Target: a Debye temperature of 354.70 K, within 10.00 K, among 10 crystals of three elements. Calculations are r2SCAN in VASP, one candidate per run. The mean nearest-neighbour distance for every candidate is known from previous runs. Here they are:

```
candidate                  mean nearest-neighbour distance (Å)
GaInSb2 (P3m1)                                            2.71
Al2GaSb3 (P3m1)                                           2.67
Ga2InAs3 (P3m1)                                           2.48
GaInP2 (R3m)                                              2.41
AgInTe2 (P4/mmm)                                          2.98
Y2InCu (P4/mmm)                                           3.15
BaFeO3 (cubic perovskite)                                 2.13
Cd4Te3S (Pmm2)                                            2.70
K2PtCl4 (P4/mmm)                                          2.58
SrCaO2 (R-3m)                                             2.47
```

From what I have seen before for crystals of three elements, the Debye temperature tends to fall as the mean nearest-neighbour distance rises. I pick candidates on that basis. I started with Cd4Te3S and got 172.22 K. That falls short, so I went to a smaller mean nearest-neighbour distance with GaInP2 (2.41 Å): 361.63 K. Close enough to 354.70 K. This is the one.